Among 11 films that contain niobium, one with a work function of 3.77 eV, within 0.04 eV, was sought. Each candidate was calculated in turn with PBEsol in Quantum ESPRESSO.

The table below lists the mean nearest-neighbour distance of each candidate, taken from earlier calculations.

| candidate | crystal structure | film | mean nearest-neighbour distance (Å) |
|---|---|---|---|
| Nb2Al3Ga3(100) | – | 8 Å, Ga at the surface | 2.6752 |
| HfNbC2(11-20) | P-6m2 | 6.4 Å | 2.1311 |
| NbWMo2(010) | Cmmm | 6.7 Å | 2.6904 |
| Nb3CN2(001) | Immm | 18.8 Å | 2.1487 |
| TiNbCu2(100) | P2/m | 14.4 Å | 2.6144 |
| NbWC2(110) | P4/mmm | 4.4 Å | 2.0927 |
| TaNb2N3(010) | Amm2 | 8.8 Å | 2.1412 |
| NbAs(110) | I4_1md | 3.6 Å | 2.5448 |
| Ba2TiNbS6(10-10) | P-3m1 | 11.7 Å | 2.5517 |
| Nb2W3(010) | Fmmm | 6.8 Å | 2.7223 |
| TaNbRu2(100) | P2/m | 4.5 Å | 2.5608 |

The choice was guided by earlier results for films that contain niobium, in which a larger mean nearest-neighbour distance mostly went with a larger work function.

The first candidate was Nb2W3(010), with a work function of 4.83 eV.

Being too high, the result pointed to a smaller mean nearest-neighbour distance. HfNbC2(11-20) (2.1311 Å) was calculated next and gave 3.74 eV.

This was the crystal that was sought, and the search stopped after two runs.